I am looking for the biaxial strain in the (11-20) plane at which the band gap of GaN (wurtzite) comes to 2.118 eV (within 0.060 eV), using SCAN in VASP 6.6.1. Runs are possible only at -1.5, 0, +1.5 and +3 %, so the answer has to come from these settings.

At 0 % I get 2.231 eV.

The value is too high so far. With only one point the direction is unknown, so next I calculated at +1.5 % and got 1.954 eV.

The search stops here without success. Between the neighbouring settings 0 % and +1.5 %, the result passes the target of 2.118 eV, but neither of them comes within the tolerance. Of the two, 0 % is closer, giving 2.231 eV. Linear interpolation between their results puts the target at about +0.6 %.